Locating a crystal with a given transverse speed of sound among crystals of three elements

Among 15 crystals of three elements, which one has a transverse speed of sound of 1.61 km/s, to within 0.10 km/s? Each candidate is calculated in turn with PET-OMat-S, using UPET.

The following table gives the mean nearest-neighbour distance for each candidate, as found in earlier calculations.

| candidate | mean nearest-neighbour distance (Å) |
|---|---|
| Ni2RhRu (P3m1) | 2.53 |
| MgMnTe2 (P-3m1) | 2.94 |
| Mg5TeS4 (I-4m2) | 2.51 |
| TaCo3Cu2 (Cm) | 2.47 |
| Al2Ni2Ag (R-3m) | 2.51 |
| Fe2RuSn3 (Imma) | 2.64 |
| MgNi2Sn (Heusler) | 2.67 |
| Ti4CN3 (I4/mmm) | 2.12 |
| Co3PdGe4 (Pm) | 2.38 |
| In5As2P3 (R3m) | 2.60 |
| In5As4P (R3m) | 2.65 |
| MgZnSn (half-Heusler) | 2.80 |
| Si2GeSn5 (I-42m) | 2.69 |
| Cd2Co2N (Cmmm) | 2.17 |
| Sc4InN5 (I4/mmm) | 2.24 |

To guide the choice, we rely on earlier results for crystals of three elements: where the mean nearest-neighbour distance is larger, the transverse speed of sound is mostly lower.

Our first candidate, Fe2RuSn3, gives 2.47 km/s.

Since the value is too high, we try MgZnSn, whose mean nearest-neighbour distance is larger at 2.80 Å. The result is 1.64 km/s.

This is the crystal we were looking for, so the search stops here.